Finding the pressure at which KSc2CuO4 (C2/m) reaches a target volume per atom

Question: at which pressure does the volume per atom of KSc2CuO4 (C2/m) reach 12.7 Å³, within 0.1 Å³? Calculations with PBEsol in GPAW 26.7.0 answer it. Runs are possible only at 0, 2, 4 and 8 GPa.

The first try uses 0 GPa and yields 13.3 Å³. The current result is too high. It is known that pressure lowers the volume per atom. This points to 2 GPa, which gives 13.0 Å³. The last two runs, joined by a straight line, point to about 4.0 GPa. The next run, at 4 GPa, the nearest available setting, gives 12.7 Å³. The result is close enough to the target of 12.7 Å³. The search stops here.